MgZn2TeSe2 (Cmc2_1): the share of Zn replaced by Cd that gives a volume per atom of 31.181 Å³ within 0.200 Å³ is sought. Each run uses MACE-MPA-0 in MACE 0.3.16. We can compute at 0, 25, 50, 75 and 100 %, and at no setting in between.

First run at 0 % gives 26.930 Å³.

Too low on the first run, which already used an extreme setting. The search can only continue on the opposite side. 25 % gives 27.948 Å³.

Moving further in the same direction, to 75 %: 30.110 Å³.

Drawing a line through the last two results gives about 100 %. At 100 % the result is 31.221 Å³.

The target is met within tolerance after four runs. No further runs.